The question is which of 14 films that contain hafnium has an ionisation energy of 6.977 eV, within 0.100 eV. The ionisation energy is calculated with r2SCAN in the unnamed code, one candidate at a time.

From earlier calculations we already know the band gap of each candidate:

```json
[
  {"candidate": "HfSnO4(110)", "crystal structure": "I4_1/amd", "film": "9.6 Å", "band gap (eV)": 2.57},
  {"candidate": "HfNbO4(010)", "crystal structure": "Pmmn", "film": "7.2 Å", "band gap (eV)": 0.19},
  {"candidate": "Sr2HfSiO6(110)", "crystal structure": "Fm-3m", "film": "5.5 Å", "band gap (eV)": 2.02},
  {"candidate": "K4HfCS6(010)", "crystal structure": "Imm2", "film": "5.7 Å", "band gap (eV)": 2.19},
  {"candidate": "HfNiGe(110)", "crystal structure": "half-Heusler", "film": "8.2 Å", "band gap (eV)": 0.18},
  {"candidate": "Hf2N2O(100)", "crystal structure": "C2/m", "film": "11.1 Å", "band gap (eV)": 2.24},
  {"candidate": "KLaHf2O6(100)", "crystal structure": "I-42m", "film": "5.7 Å", "band gap (eV)": 4.18},
  {"candidate": "BaHfAs2(11-20)", "crystal structure": "R-3m", "film": "4.0 Å", "band gap (eV)": 1.30},
  {"candidate": "Na2HfZnO4(010)", "crystal structure": "C2/m", "film": "4.7 Å", "band gap (eV)": 1.61},
  {"candidate": "HfSi4C5(100)", "crystal structure": "I-4", "film": "7.1 Å", "band gap (eV)": 0.15},
  {"candidate": "La2MgHfO6(11-20)", "crystal structure": "R-3", "film": "8.6 Å", "band gap (eV)": 4.13},
  {"candidate": "ZrHf3O8(100)", "crystal structure": "Cmmm", "film": "10.3 Å", "band gap (eV)": 3.06},
  {"candidate": "HfO2(101)", "crystal structure": "P4_2/nmc", "film": "11.9 Å", "band gap (eV)": 4.79},
  {"candidate": "Zr3HfO8(001)", "crystal structure": "Immm", "film": "10.4 Å", "band gap (eV)": 3.11}
]
```

Looking at earlier results for films that contain hafnium, the ones with a larger band gap mostly show a higher ionisation energy, so the band gap serves as a guide in the choice.

I started with K4HfCS6(010), which gives 4.166 eV.

We are below the target, so I chose HfO2(101), which has a larger band gap (4.79 eV). The calculation gives 7.046 eV.

HfO2(101) meets the target with 7.046 eV, after two runs.